To find which of 14 crystals of two elements reaches a minimum direct gap of 4.1 eV, to within 0.2 eV, the candidates go through HSEsol calculations in VASP 6.6.1 one at a time. All geometries had first been relaxed with PBEsol, a different method from the one used here. We already have the mean atomic mass of each crystal, as listed here.

\begin{tabular}{lrr}
\hline
candidate & structure & mean atomic mass (u) \\
\hline
Si3N4 & P6\_3/m & 20.0 \\
AlSb & Pa-3 & 74.4 \\
BaH2 & fluorite & 46.4 \\
SiO2 & Fd-3m & 20.0 \\
FeP2 & Pnnm & 39.3 \\
Na3Bi & P6\_3/mmc & 69.5 \\
ZrSe2 & P4\_2/nmc & 83.1 \\
GeO2 & Pbcn & 34.9 \\
AlSb & zinc blende & 74.4 \\
SiSn & wurtzite & 73.4 \\
ZnS & R3m & 48.7 \\
TiO2 & P4\_2/nmc & 26.6 \\
SrH2 & fluorite & 29.9 \\
Si15Ge & Amm2 & 30.9 \\
\hline
\end{tabular}

The search is guided by earlier results for crystals of two elements, in which a higher mean atomic mass usually came with a smaller minimum direct gap.

The first candidate is AlSb (zinc blende), with a minimum direct gap of 2.3 eV.

Since the result is too low, the search turns to ZnS, whose mean atomic mass is lower at 48.7 u. Its result is 3.4 eV.

If the last two results are joined by a straight line, the target falls at a mean atomic mass of roughly 32.3 u. Of the remaining crystals, Si15Ge (30.9 u) is nearest, and it yields 1.2 eV.

Here the rule of thumb fails: Si15Ge takes the result away from the target. Clearly the mean atomic mass is not the whole story, and the search goes on. Since the result is too low, the search turns to Si3N4, whose mean atomic mass is lower at 20.0 u. Its result is 5.9 eV.

A linear estimate from the last two results points to a mean atomic mass near 24.2 u. The closest remaining candidate is TiO2, with 26.6 u, and its result is 4.0 eV.

This is the crystal the search was looking for, found after five runs.